Calculations with PBE in the unnamed plane-wave code are used to determine the thickness of a film with (010) faces at which WSiGe (Pmmn) has a density of states near the Fermi level of 0.695 states/eV per atom, within 0.020 states/eV per atom. Because the runs were restricted to 4, 8.1, 12.1 and 16.1 Å, intermediate settings are not considered here.

The search begins at 12.1 Å, where the result is 0.653 states/eV per atom. Because the value falls short of the target and one run gives no direction, the next calculation is made at 4 Å, with the result 1.129 states/eV per atom.

Between 4 Å and 12.1 Å the value passes the target, so the calculation continues at 8.1 Å, giving 0.706 states/eV per atom. Since the target of 0.695 states/eV per atom is met within the tolerance, the search stops here.

Listed in the table that follows are all of the runs discussed above, from first to last.

| thickness (Å) | DOS within 0.2 eV of the Fermi level (states/eV per atom) |
|---|---|
| 12.1 | 0.653 |
| 4 | 1.129 |
| 8.1 | 0.706 |